Search among crystals that contain sulfur for a target formation energy

Among 11 crystals that contain sulfur, we looked for a formation energy of −0.5457 eV/atom to within 0.0400 eV/atom, calculating one candidate at a time with r2SCAN in VASP 6.6.1. The mean atomic mass was already known for every candidate and is listed below.

| candidate | mean atomic mass (u) |
|---|---|
| Sn8Se5S3 (C2/m) | 90 |
| Cd3Pb9Te6SeS5 (Cm) | 134 |
| ZnGa2S4 (I-42m) | 48 |
| Sn2Pb3Se2S3 (C2/m) | 111 |
| CsGaS2 (C2/c) | 67 |
| GaSbTeS2 (Imm2) | 77 |
| Ge4TeSe2S5 (Cm) | 61 |
| Rb2Cu3S4 (Fmmm) | 54 |
| Ag2S (Cmcm) | 83 |
| Zr2HfTiS6O2 (C2) | 53 |
| Na3Al2AgB2S8 (C2) | 32 |

The choice followed earlier results for crystals that contain sulfur, in which a higher mean atomic mass was mostly accompanied by a higher formation energy.

We started with Zr2HfTiS6O2, which gave −1.9125 eV/atom.

The result fell short of the target, so we went to Cd3Pb9Te6SeS5, whose mean atomic mass of 134 u is higher. It gave −0.5548 eV/atom.

This was the crystal we were looking for, so the search ended after two runs.